This entry records a search for the strain along [001] under uniaxial stress at which Na2Se (antifluorite) has a transverse strain of -0.253 %, to within 0.050 %. All runs use PBEsol in GPAW. Calculations could be carried out only at the following settings: -2, -1, +1 and +2 %.

The series began at +2 %, with a result of -0.481 %. The present result is too low, and because a crystal that is stretched in one direction usually shrinks across it, the appropriate side of the range is clear. The next run, at -1 %, returned 0.250 %. A straight line through the last two runs reaches the target at about +1.1 %. The nearest available setting, +1 %, gave -0.244 %. The result agrees with the target of -0.253 % within the tolerance, so no further runs are needed. The search took three runs.